### Matching a target density within a set of crystals that contain carbon

Which of 12 crystals that contain carbon has a density of 9.16 g/cm³, within 0.30 g/cm³? The density is calculated with PET-OMat-S in UPET 0.3.1 for one candidate at a time. Candidates, with mean atomic mass as already known:

| candidate | structure | mean atomic mass (u) |
|---|---|---|
| AlW6SiC4 | P-6m2 | 101 |
| Hf3Nb3CN5 | P4mm | 75 |
| Ta5VC2N4 | Cm | 86 |
| SiCO4 | P6_3 | 17 |
| Nb4CN3 | Pm-3m | 53 |
| Ti8CN3 | Cmmm | 36 |
| TaNb2CO2 | Cm | 68 |
| Ga2Fe3Co3C | P4mm | 55 |
| W3SiC4 | P-43m | 78 |
| MgTiOs2C4 | P4mm | 63 |
| ZrHf2WC4 | C2/m | 85 |
| Ta3Al3C5 | P6_3/mmc | 62 |

Among crystals that contain carbon, a higher mean atomic mass mostly goes with a higher density, according to earlier results. The search uses this.

The search begins with Ga2Fe3Co3C, which gives 8.21 g/cm³. The value is too low. Ta3Al3C5, with a higher mean atomic mass of 62 u, comes next and gives 9.15 g/cm³. This is the crystal that was sought. The search ends.